For SnPbSe2 (R-3m), which thickness of a film with (11-20) faces brings the mean nearest-neighbour distance to 2.7853 Å, within 0.0030 Å? We calculate it with r2SCAN, using the unnamed plane-wave code. The settings we can actually compute are 4.3, 8.7, 13 and 17.3 Å, and no others.

At 13 Å the result is 2.8005 Å.

Too high, and with a single point the direction is unclear. A second run at 8.7 Å gives 2.7836 Å.

That lands within the tolerance around the target 2.7853 Å, and we stop.